We want the biaxial strain in the (100) plane at which Mn2AlSb (P2_1) has a density of 6.938 g/cm³, give or take 0.010 g/cm³, and find it with PET-OMat-S in UPET 0.3.1. Only the settings -1.6, -0.8, 0, +0.8 and +1.6 % are available for runs.

We start at +1.6 %, which gives 6.764 g/cm³. As stretching a crystal usually lowers its density, and the result so far is too low, 0 % is tried next. It yields 6.882 g/cm³. From a straight line through the last two runs, the target should lie near −0.76 %. A run at −0.8 %, the nearest setting on offer, gives 6.942 g/cm³. This meets the target of 6.938 g/cm³ within the tolerance, so no further runs are needed.

The table below lists every run described above, in the order they were carried out.

```
strain (%)  density (g/cm³)
1.6                   6.764
0                     6.882
−0.8                  6.942
```